Selecting one of the crystals that contain lithium by its density

Target: a density of 2.16 g/cm³ ± 0.10 g/cm³. Candidates: 14 crystals that contain lithium. Method: PET-OMat-S, UPET, one candidate per run. Below is the known mean atomic mass of every candidate.

| candidate | structure | mean atomic mass (u) |
|---|---|---|
| NaLiBi2Se4 | P4mm | 95 |
| Li2AlGa2Sn | Cm | 50 |
| Li4CuAgAs2 | R3m | 44 |
| LiCoAs | P4/nmm | 47 |
| LiMnPO4 | I-4 | 22 |
| NaLiS2 | P6_3/mmc | 24 |
| Li3Ga2 | R-3m | 32 |
| LiZnPS4 | I-4 | 33 |
| Sr3CaLiGaAs4 | Cm | 68 |
| NaLiSe | half-Heusler | 36 |
| Ba2NaLiPd2H6 | P-3m1 | 44 |
| NaLiCl2 | R-3m | 25 |
| Li2MnF6 | P4_2/mnm | 20 |
| Li2BiSbS4 | Pmma | 59 |

Earlier results for crystals that contain lithium show that those with a higher mean atomic mass mostly have a higher density. This guides the choice of candidates.

NaLiS2 is calculated first, giving a density of 1.97 g/cm³. This is too low, so a crystal with a higher mean atomic mass is taken next: NaLiCl2, with 25 u. It gives 2.09 g/cm³. The crystal sought has thus been found, and the search is complete.